**A crystal with the wanted minimum direct gap among crystals that contain molybdenum**

Goal: find which of 12 crystals that contain molybdenum has a minimum direct gap of 2.5 eV, within 0.1 eV. We calculate the minimum direct gap one candidate at a time with LDA in SIESTA 5.4.2. The structures come from an earlier relaxation with rev-vdW-DF2, a different method from the one used here.

We already have the mean atomic mass of each candidate, listed here:

| candidate | mean atomic mass (u) |
|---|---|
| MoS3 (Pnma) | 48 |
| MoSeS (P6_3mc) | 69 |
| WMoTe3Se (P3m1) | 124 |
| Mo4Te2Se3S3 (P3m1) | 81 |
| WMoTe2Se2 (Cm) | 115 |
| Mo2TeSe3 (P3m1) | 93 |
| MoO3 (Pnma) | 36 |
| WMoO6 (P2_1/m) | 47 |
| WMo3Se8 (Pmm2) | 92 |
| WMoTe2SeS (P3m1) | 108 |
| WMoTe3Se (Pm) | 124 |
| Mo2SeS3 (P3m1) | 61 |

The choice follows a trend from earlier results: in crystals that contain molybdenum, the mean atomic mass and minimum direct gap mostly move in opposite directions, so a higher mean atomic mass points to a smaller minimum direct gap.

Starting candidate MoS3. Result: 0.9 eV.

We need a higher value and turn to MoO3, with a lower mean atomic mass of 36 u. It returns 2.5 eV.

This is the crystal we want, and the search ends.